The density of Cs2Mg2I3Br3 (Pm) is to be brought to 4.3 g/cm³ (tolerance 0.1 g/cm³) by varying the share of Br replaced by Cl. Each run uses PBEsol in VASP. Available settings for the runs: 0, 33.3, 66.7 and 100 %. No other values can be run.

Initial setting 100 %. Result: 3.8 g/cm³. The starting setting was the end of the available range, and its value was too low. The search can move in one direction only. Next: 66.7 %, giving 4.0 g/cm³.

Right direction, too short a step. Run at 33.3 %: 4.1 g/cm³. The step was in the right direction but fell short. At 0 % the result is 4.3 g/cm³. The target was 4.3 g/cm³, and this result is within tolerance. Done.